At what pressure does the lattice parameter a of Nb2MoO8 (Cmm2) reach 3.741 Å, within 0.002 Å? Calculations with PBEsol in SIESTA answer this. Calculations can be done for 0, 2.5, 5 and 7.5 GPa and for no other setting.

At 0 GPa, the result is 3.786 Å. Current value: too high. Because pressure usually shortens the lattice parameters, we move to 5 GPa. Result: 3.756 Å.

The linear estimate from the last two runs is about 7.5 GPa. We take 7.5 GPa, the nearest available, and obtain 3.742 Å. This meets the target, 3.741 Å, within the tolerance. The search took three runs.